Which of the crystals of space group P6_3/mmc reaches the wanted Young's modulus?

We search 13 crystals of space group P6_3/mmc for one with a Young's modulus of 220.52 GPa, within 20.00 GPa, and calculate each candidate in turn with PBEsol in the unnamed plane-wave code. Earlier calculations give the volume per atom for every candidate, as the following table shows.

| candidate | volume per atom (Å³) |
|---|---|
| MgWN2 | 9.6 |
| LaGaAu | 22.8 |
| TaN | 10.6 |
| HfTiSi | 16.2 |
| Al2GeC | 13.1 |
| MgCuP | 15.3 |
| LiTi2 | 15.8 |
| Al3SiC2 | 11.7 |
| Al2Re | 16.1 |
| NbNi3 | 11.9 |
| Zr2SnC | 17.6 |
| Rb3Cr2Cl9 | 26.3 |
| Al3Co | 13.8 |

For crystals of space group P6_3/mmc, earlier results link a larger volume per atom to a lower Young's modulus in most cases, and we pick candidates accordingly. The first candidate is TaN, and its Young's modulus comes out as 567.69 GPa. This is too high, so we move to a crystal with a larger volume per atom: LaGaAu, with 22.8 Å³. It gives 96.66 GPa. From the last two points, a straight line gave about 19.6 Å³ for the volume per atom at the target. Zr2SnC, with 17.6 Å³, was nearest among those left and gave 222.06 GPa. This crystal matches the target of 220.52 GPa, and the search ends.